To identify which of 13 crystals of three elements reaches a transverse speed of sound of 2.048 km/s within 0.080 km/s, the transverse speed of sound is calculated candidate by candidate with LDA as implemented in CP2K 2026.2.

The following table lists the candidates together with their mean nearest-neighbour distance, taken from earlier calculations.

```
candidate	structure	mean nearest-neighbour distance (Å)
Ga3Sb2P	Imm2	2.4384
In3BN4	P-43m	1.8198
SnPb3Se4	Cmmm	2.9739
Hg2TeS	P-4m2	2.6171
TiNiGe	half-Heusler	2.3936
GaAlAs2	P-4m2	2.4352
CaMgSi	half-Heusler	2.8778
Zn2CdTe3	P3m1	2.6370
InAlSb2	P-4m2	2.6887
Na3SbS4	I-43m	2.5464
Al2AsP	P3m1	2.3770
AlInO3	R3c	1.9200
Ca4As2O	I4/mmm	2.5264
```

Earlier results indicate that, within crystals of three elements, the transverse speed of sound mostly falls as the mean nearest-neighbour distance rises: those with a larger mean nearest-neighbour distance have a lower transverse speed of sound. The search was directed on this basis.

Calculation of Ca4As2O as the first candidate yields 3.640 km/s.

The result lies above the target. Accordingly, SnPb3Se4, whose mean nearest-neighbour distance of 2.9739 Å is larger, is calculated next and gives 2.042 km/s.

This crystal meets the target within the tolerance and is thus the one being looked for.